Which of 10 crystals that contain cadmium has a formation energy of -0.40 eV/atom, to within 0.05 eV/atom? We calculate the formation energy for one candidate at a time, using PBEsol in Quantum ESPRESSO 7.5.

Each candidate is listed below together with its mean atomic mass, which is known beforehand.

| candidate | mean atomic mass (u) |
|---|---|
| Cd3HgTe2S2 (P3m1) | 107.14 |
| In2CdSe4 (I-42m) | 93.99 |
| Cd6TeSeS4 (P3m1) | 84.11 |
| HgCdSe2 (P3m1) | 117.74 |
| MgZnCd2O4 (Amm2) | 47.31 |
| MgCd3Te4 (P-43m) | 108.99 |
| Mg3Zn2CdSe6 (P3m1) | 65.83 |
| Li4Cd2GeSnS8 (Pm) | 43.77 |
| CdP2O6 (P-31m) | 30.04 |
| MgCd2S3 (Immm) | 57.55 |

The search is guided by a trend seen in earlier results for crystals that contain cadmium. In these, the ones with a higher mean atomic mass mostly have a higher formation energy as well. The first candidate is In2CdSe4, and its formation energy comes out as -0.53 eV/atom. The value lies below the target, so the next candidate should have a higher mean atomic mass. We take Cd3HgTe2S2, with 107.14 u, and obtain -0.37 eV/atom. We have therefore found the crystal we were looking for, after two runs in total.